Among 11 crystals that contain zinc, the search looks for one whose elastic constant C13 comes to 52.6 GPa, give or take 1.0 GPa, calculating candidates one by one with LDA in CP2K.

For every candidate, the formation energy is known from previous calculations, as the following table shows.

```
candidate,structure,formation energy (eV/atom)
Zn2SiGeP4,I-4,-0.28
HgZnTe2,R3m,-0.26
ZnTe,wurtzite,-0.42
ZnPb2Te2S,P-3m1,-0.36
Zn3HgSe2S2,P3m1,-0.64
ZnPbP2,I-42d,-0.03
ZnSnTeSe,P4/mmm,-0.24
Zn2TeSe,P3m1,-0.52
ZnHgS2,P6_3mc,-0.57
ZnO,wurtzite,-1.64
ZnSnO2,I4mm,-1.45
```

For crystals that contain zinc, previous calculations show that those with a higher formation energy usually have a lower elastic constant C13, and the search makes use of this trend. The first candidate is ZnO, and its elastic constant C13 comes out at 122.2 GPa. Since the value is above the target, the search moves to a crystal with a higher formation energy, namely Zn2SiGeP4 (-0.28 eV/atom), which gives 67.5 GPa. That is too high, so the next candidate should have a higher formation energy: ZnPbP2, with -0.03 eV/atom. It gives 53.1 GPa. With that, the target of 52.6 GPa is met within the tolerance, and the search has found its crystal after three runs.